I want the pressure that brings the change in volume per atom of CuIrMo2 (Pmm2) to -2.595 %, within 0.100 %, and I find it through PBEsol calculations in Quantum ESPRESSO. The available settings are 2, 4, 6 and 8 GPa. I cannot run the calculation at any other value.

The first run, at 4 GPa, gives -1.358 %. Too high so far. I need a second point to see the direction, and the run at 2 GPa gives -0.689 %. From the last two runs, a linear estimate gives roughly 7.7 GPa. I use 8 GPa, as close as the settings allow, and get -2.595 %. The value is within the tolerance, which completes the search in three runs.